This memo records a search among 12 crystals of space group P4/mmm for a mean nearest-neighbour distance of 2.3828 Å within 0.0300 Å, calculating one candidate at a time with PBE in VASP.

The candidates and their known mean atomic mass values are as follows.

```
candidate,mean atomic mass (u)
YSc2GaN4,38
YbBi2ClO4,86
Mn6GeSn,65
NbInPb2O6,72
LaYTi2O6,42
KHg4As3,133
CdSnSe2,97
Hf3Ti5N8,55
MnFe2Pt3,125
Al5RhWMo,65
CuRe,125
La3Al2BiO9,55
```

Within crystals of space group P4/mmm, earlier results link a higher mean atomic mass to a larger mean nearest-neighbour distance in most cases. The selection relies on this.

First run: Hf3Ti5N8, giving 2.1572 Å. Since the value falls short of the target, NbInPb2O6 is chosen next for its higher mean atomic mass of 72 u. Result: 2.1742 Å. The result is below the target, so the next candidate has a higher mean atomic mass: CdSnSe2, at 97 u. It gives 2.9454 Å. A straight line through the last two results places the target at a mean atomic mass of about 79 u. Of the remaining candidates, YbBi2ClO4 is nearest, at 86 u, and gives 2.3917 Å. This is the crystal sought, and the search ends.